# Crystals of space group Cmcm: a search by volume per atom

I look among 13 crystals of space group Cmcm for one with a volume per atom of 16.10 Å³, within 0.30 Å³. Each candidate is calculated separately with PBE+U in VASP. I list the known mean atomic mass for each candidate here.

```
candidate     mean atomic mass (u)
Gd2Ga9Ru3                     88.9
CsKMnF6                       37.9
GdGa3Ni2                      80.6
Na4CrHgO5                     38.6
Ca2Li5Eu2As5                  56.7
VCdF5                         36.9
K2VF6                         27.0
GdFe6Ge6                      71.4
Nd2GdAlCo3                    92.8
ScFeF5                        28.0
Mn2BiSbO6                     53.7
NiRhF5                        36.7
EuIn4Pd                      119.6
```

For crystals of space group Cmcm, a higher mean atomic mass has mostly gone with a larger volume per atom in earlier results, and this guides my choice. Starting with VCdF5, I find 15.19 Å³. The result is below the target. I therefore choose Na4CrHgO5, with a higher mean atomic mass of 38.6 u, and get 14.29 Å³. The result for Na4CrHgO5 moved away from the target, against the rule of thumb, so mean atomic mass is not all that counts. I continue the search. I need a higher value, so I go to a crystal with a higher mean atomic mass. For Mn2BiSbO6, with 53.7 u, I get 16.05 Å³. So this crystal is the one I wanted, and I stop here.